Candidate search by surface energy across films that contain gallium

To find which of 11 films that contain gallium reaches a surface energy of 0.562 J/m² (within 0.020 J/m²), candidates were run one by one with PBE in VASP.

For each candidate, the mean nearest-neighbour distance is already known from earlier calculations:

```
candidate          crystal structure    film  mean nearest-neighbour distance (Å)
Ga2SbP(100)                   Pmn2_1   8.3 Å                               2.4319
AlGa4SbAs4(100)                 Imm2   8.3 Å                               2.4925
AlGa2SbP2(100)                 I-4m2   8.1 Å                               2.4151
Ga5Sb2As2P(100)                 Imm2   4.2 Å                               2.4444
Al3Ga2Sb3As2(010)                 Cm   8.5 Å                               2.5566
GaInO3(0001)                     R-3  14.3 Å                               2.0114
ScGaN2(010)                     Pmmn   9.0 Å                               2.1517
Ga2SbAsP2(100)                  Imm2   3.9 Å                               2.3896
Ga2In2AsP3(11-20)                R3m   8.2 Å                               2.4359
Al2GaAs2N(100)                  Imm2   7.6 Å                               2.0755
Ga3In2P5(100)                   Imm2   6.0 Å                               2.4030
```

For films that contain gallium, earlier results link a larger mean nearest-neighbour distance to a lower surface energy in most cases. The choice of candidates follows that trend. Starting with Ga3In2P5(100) gives a surface energy of 0.691 J/m². Too high. Moving to a larger mean nearest-neighbour distance, the next candidate is AlGa4SbAs4(100) (2.4925 Å), which gives 0.544 J/m². Target of 0.562 J/m² met. This crystal is the one the search was after.